Target mean nearest-neighbour distance for MgZn2Te3 (Imm2): a scan over biaxial strain in the (001) plane

This search looks for the biaxial strain in the (001) plane that brings the mean nearest-neighbour distance of MgZn2Te3 (Imm2) to 2.668 Å. A deviation of up to 0.001 Å is accepted. All runs use PBEsol in the unnamed code. Only the settings 0, +1, +2 and +3 % were available for the runs.

A first calculation at 0 % returns 2.651 Å. The value obtained so far is too low. Since stretching a crystal usually moves its atoms apart, the search moves to +2 %. This run gives 2.663 Å.

A linear estimate from the last two points puts the target near +2.8 %. We run at +3 %, the closest setting available. The result is 2.668 Å. The run at +3 % gives 2.668 Å, which is close enough to 2.668 Å. This concludes the search.